Using PBE in VASP, I look for the pressure at which Cu (fcc) reaches a product of resistivity and mean free path of 6.376 ×10⁻¹⁶ Ω m², within 0.020 ×10⁻¹⁶ Ω m². The settings I can compute are limited to 0, 4, 8, 12 and 16 GPa.

Run one, at 0 GPa: 6.769 ×10⁻¹⁶ Ω m². My first run used the setting at one end of the range, and its result came out too high. That leaves only settings on one side, so I ran 8 GPa next, which gives 6.551 ×10⁻¹⁶ Ω m².

From a straight line through the last two points, the target lies at roughly 14.4 GPa. I use 16 GPa and get 6.379 ×10⁻¹⁶ Ω m². This meets the target within the tolerance, which ends the search after three runs.